## Finding a crystal with a chosen elastic constant C11 among crystals of the Cu3Au type

I searched 13 crystals of the Cu3Au type for an elastic constant C11 of 207 GPa, allowing 7 GPa either way, calculating one candidate at a time with PET-OMat-S in UPET. Earlier calculations give the volume per atom for all candidates. I list them below.

| candidate | volume per atom (Å³) |
|---|---|
| Mg3Sc | 23.0 |
| Be3Ni | 8.4 |
| AlNi3 | 11.2 |
| YGa3 | 19.8 |
| LaBi3 | 31.7 |
| ScPd3 | 16.1 |
| YTl3 | 27.3 |
| Pt3Ru | 15.2 |
| Cd3Ni | 18.2 |
| ZrZn3 | 16.9 |
| Pd3Pt | 15.3 |
| YIn3 | 25.3 |
| YAl3 | 19.4 |

Among crystals of the Cu3Au type, the earlier calculations mostly pair a larger volume per atom with a lower elastic constant C11. I applied this rule only to crystals of the Cu3Au type when choosing the next candidate.

The search began with Mg3Sc, which gave an elastic constant C11 of 46 GPa. Too low. I picked AlNi3 next, with a smaller volume per atom of 11.2 Å³, and obtained 246 GPa. A straight line through the last two results puts the target at a volume per atom of about 13.5 Å³. Of the candidates left, Pt3Ru comes nearest with 15.2 Å³, and it gave 309 GPa. Pt3Ru did not follow the rule of thumb: its result moved away from the target. So the volume per atom is only part of the picture, and the search continued. Since the result was too high, the next candidate needed a larger volume per atom. I chose YGa3, with 19.8 Å³, and got 106 GPa. The last two results place the target at a volume per atom of about 17.5 Å³ on a straight line. Nearest among the remaining crystals is ZrZn3 (16.9 Å³), which gave 113 GPa. The value lies below the target, so I went on to Pd3Pt, whose volume per atom is smaller (15.3 Å³). It gave 212 GPa. This crystal is the one I was looking for, so the search ends here.